## Search over share of Cl replaced by I for a given effective electron mass of CsPbCl3 (cubic perovskite)

The aim is to find the share of Cl replaced by I at which the effective electron mass of CsPbCl3 (cubic perovskite) reaches 0.177 mₑ, within 0.002 mₑ. This is determined from PBE+D3(BJ) calculations in VASP 6.6.1. No runs can be made at settings other than 0, 33.3, 66.7 and 100 %.

The first run, at 100 %, gives 0.163 mₑ. Starting from an extreme setting gave a value that is too low. That leaves settings on one side only, and the next run, with 66.7 %, gives 0.172 mₑ. Fitting a straight line to the last two results puts the target near 48 %. The run is made at 33.3 %, the nearest available setting, giving 0.178 mₑ. This run is within the tolerance. No further settings are tried.